At what biaxial strain in the (001) plane does the strain normal to the plane of H2O (I4_1/amd) come to -0.13 %, within 0.04 %? To answer this, we carried out PBE+D3(BJ) calculations with Quantum ESPRESSO. The setting can take only the values -1, -0.5, +0.5 and +1 %, and no other values were available for the calculations.

At -1 %, the first calculation yields 0.44 %.

At this point the value is too high. It is known that a crystal that is stretched in a plane usually gets thinner across it. Following this, we chose +0.5 %, which gives -0.16 %.

This is within the tolerance, so the search is complete.